## Finding a crystal with a set band gap among crystals that contain lead

For 10 crystals that contain lead, rev-vdW-DF2 calculations in VASP 6.6.1 determine the band gap one crystal at a time until one matches 2.4 eV within 0.1 eV.

From earlier calculations, the formation energy of every candidate is known:

| candidate | structure | formation energy (eV/atom) |
|---|---|---|
| PbO | rock salt | -1.0979 |
| Ag2PbPI | P3m1 | -0.1454 |
| GePb5O8 | P-1 | -1.3098 |
| ZnPbBiBr | P-6m2 | -0.2803 |
| Pb3As4P2Cl4 | P3m1 | -0.1624 |
| ScTaPb2O6 | Pmm2 | -2.5558 |
| Cu2SnPbS5 | P3m1 | -0.2921 |
| GeSnPb2C2 | P3m1 | 1.0383 |
| ScNbPb2O6 | Pmm2 | -2.5051 |
| CdPb5S6 | Cmm2 | -0.5262 |

Among crystals that contain lead, a higher formation energy mostly goes with a smaller band gap, according to earlier results. The search uses this to pick candidates.

The first candidate is PbO, with a band gap of 0.0 eV.

Since the value is too low, we move to a lower formation energy and calculate ScTaPb2O6 (-2.5558 eV/atom), which yields 2.6 eV.

A linear estimate from the last two results places the target near a formation energy of -2.4437 eV/atom. The closest remaining candidate is ScNbPb2O6, at -2.5051 eV/atom, which yields 2.4 eV.

That matches the target of 2.4 eV within the tolerance, and the search ends after three runs.